**Control of distance to the site's neighbours in NbMoN2 (Imm2) by share of N replaced by S**

For NbMoN2 (Imm2), the share of N replaced by S is sought at which the distance to the site's neighbours equals 2.4823 Å to within 0.0100 Å. Each run uses SevenNet-l3i5 in SevenNet. The available settings are limited to 0, 6.25, 12.5 and 25 %.

We start at 6.25 %, which gives 2.3960 Å.

This lies below the target, and the direction is not yet known. The second run, at 12.5 %, gives 2.4141 Å.

This step was in the right direction but too short. Continuing to 25 % gives 2.4872 Å.

This meets the target of 2.4823 Å within the tolerance, and no further runs are needed.

Exactly 2.4823 Å would require about 24.16 %, as interpolation between the runs shows.